I looked for the share of Se replaced by S at which TaMoSe4 (single layer) has a lattice parameter b of 5.68 Å, within 0.01 Å. The runs used r2SCAN in GPAW. The calculations can only be done at 0, 25, 50, 75 and 100 %, so those are the values to pick from.

At 0 %, the result was 5.91 Å.

My first run was at an end of the range. The value came out too high. That leaves settings on one side only, so I moved to 50 %. It gives 5.78 Å.

A linear estimate from the last two runs puts the target near 88 %. I used 100 %, the closest setting available. The result was 5.68 Å.

This lies within the tolerance of the target. The search took three runs.

Here are all the runs, in the order I made them.

```
share replaced (%)  b (Å)
0                    5.91
50                   5.78
100                  5.68
```